For AgPd (P3m1), which biaxial strain in the (11-20) plane gives a density of 10.53 g/cm³, within 0.02 g/cm³? Each run is a PBE calculation in VASP 6.6.1. Runs can be made only at -2.4, -1.2, 0, +1.2 and +2.4 %. Settings in between cannot be run.

The first run is at 0 %. It gives 10.82 g/cm³.
Because stretching a crystal usually lowers its density and the current value is too high, the next setting to try is +1.2 %. This yields 10.68 g/cm³.
Draw a straight line through the last two results. It meets the target at roughly +2.5 %. Next run: +2.4 %, giving 10.52 g/cm³.
The target was 10.53 g/cm³. This result is within the tolerance, so the search ends.